The task is to find the strain along [001] under uniaxial stress at which the uniaxial stress of GePb4C3 (Amm2) reaches -0.7 GPa, within 0.1 GPa. Each run is a PET-OMat-S calculation in UPET 0.3.1. Calculations can be performed at -2, -1, +1 and +2 % only.

The first run, at +2 %, gives 1.3 GPa. The current value is too high. Since more stretching needs more tensile stress, the next run uses +1 %, which gives 0.6 GPa. From the last two runs, a linear estimate places the target at about -0.9 %. At -1 %, the nearest setting available, the result is -0.7 GPa. This is within the tolerance of the target, and the search ends after three runs.